To find the biaxial strain in its plane that brings the ionisation energy of FeH2O2 (single layer) to 1.176 eV (within 0.008 eV), a series of r2SCAN calculations was run in VASP. Only the following settings can be checked: -1, -0.5, 0, +0.5 and +1 %.

Starting at 0 % yields 1.257 eV.

A second point is needed to find the direction, as the value is too high. At +1 % it is 1.344 eV.

A straight line through the last two runs reaches the target at about -0.93 %. The nearest available setting is -1 %, which gives 1.180 eV.

This lies within tolerance of the target of 1.176 eV, and the search ends after three runs.